# Selection among films with (110) faces that contain sulfur by ionisation energy

The search covers 11 films with (110) faces that contain sulfur. Its aim is an ionisation energy of 6.698 eV, within 0.070 eV. Each step is one calculation with PBEsol in GPAW 26.7.0. Each candidate has a mean nearest-neighbour distance from earlier calculations. These values are collected in the table.

```
candidate     crystal structure                   film  mean nearest-neighbour distance (Å)
TiSnS4(110)                Imma                  7.5 Å                                 2.38
Pb3SeS2(110)             I4/mmm                  9.0 Å                                 2.88
KBiS2(110)               P4/mmm                 17.8 Å                                 2.74
CdS(110)            zinc blende                 12.5 Å                                 2.48
AlCuS2(110)               I-42d                  3.7 Å                                 2.22
GaInS3(110)                C2/m                 11.0 Å                                 2.31
PbS(110)              rock salt                 12.5 Å                                 2.75
Cd2SeS(110)                   –  8 Å, S at the surface                                 2.57
SiS2(110)                 I-42d                  9.5 Å                                 2.09
ZnS(110)            zinc blende                 17.1 Å                                 2.29
SnSeS(110)               I4_1md                  5.3 Å                                 2.51
```

For films with (110) faces that contain sulfur, the mean nearest-neighbour distance and the ionisation energy tend to move in opposite directions. A larger mean nearest-neighbour distance usually means a lower ionisation energy. The search uses this pattern.

The search starts with CdS(110). The result is 5.975 eV. The result falls short. Next comes AlCuS2(110), with a smaller mean nearest-neighbour distance of 2.22 Å. The calculation gives 5.927 eV. The step to AlCuS2(110) went the wrong way. The rule of thumb does not always hold. The mean nearest-neighbour distance is one factor among others. A result that is too low calls for a smaller mean nearest-neighbour distance. The candidate SiS2(110) has 2.09 Å. It yields 6.708 eV. With this result the search is complete after three runs. This crystal is the answer.